**Search over strain along [0001] under uniaxial stress for a target mean nearest-neighbour distance in TiSiC2 (P3m1)**

We asked at which strain along [0001] under uniaxial stress the mean nearest-neighbour distance of TiSiC2 (P3m1) reaches 1.904 Å, to within 0.001 Å, and answered this with LDA calculations in Quantum ESPRESSO 7.5. Only the settings -2, -1, 0, +1 and +2 % are accessible in these calculations.

We started at 0 %, which gives 1.898 Å.

Our value is too low. We know that stretching a crystal usually moves its atoms apart, so the next setting to try is +1 %, and it yields 1.901 Å.

The linear estimate based on the last two runs is about +2.0 %. At +2 %, the nearest setting available, the result is 1.903 Å.

That result lies within the tolerance, so the search stops after three runs.